Matching a wanted density of states near the Fermi level within crystals that contain zirconium

We search 15 crystals that contain zirconium for a density of states near the Fermi level of 0.341 states/eV per atom, within 0.030 states/eV per atom, calculating one candidate at a time with PBE in FLEUR. All structures were taken after a relaxation with PBEsol. For every candidate, the mean atomic mass is known in advance:

| candidate | mean atomic mass (u) |
|---|---|
| ZrCu (R-3m) | 77 |
| ZrN (rock salt) | 53 |
| ZrWN2 (P4/mmm) | 76 |
| Zr2TaC3 (I4/mmm) | 67 |
| ZrVC2 (P-6m2) | 42 |
| ScZrIr4 (F-43m) | 151 |
| Zr2VN (P6_3/mmc) | 62 |
| ZrTaZnIr (P4mm) | 132 |
| Zr3TiSi4 (Pm) | 54 |
| ZrCu2P2 (P-3m1) | 56 |
| ZrCdH6 (R-3m) | 26 |
| ZrSiCN (P4/mmm) | 36 |
| ZrTaSiGe (Pm) | 93 |
| Zr3HfSi4 (Pmmm) | 71 |
| ZrTaN2 (P4/mmm) | 75 |

For crystals that contain zirconium, previous calculations show a trend: the mean atomic mass and the density of states near the Fermi level mostly rise together. A higher mean atomic mass therefore suggests a higher density of states near the Fermi level. The calculation for ZrCu, the first candidate, gives 1.071 states/eV per atom. To lower the result, we choose ZrSiCN, whose mean atomic mass of 36 u is lower. The calculation gives 0.164 states/eV per atom. Based on a straight line through the last two values, the target lies at a mean atomic mass of approximately 44 u. The closest candidate not yet calculated is ZrVC2, at 42 u, and its result is 0.353 states/eV per atom. This result lies within the tolerance, which identifies the crystal being searched for.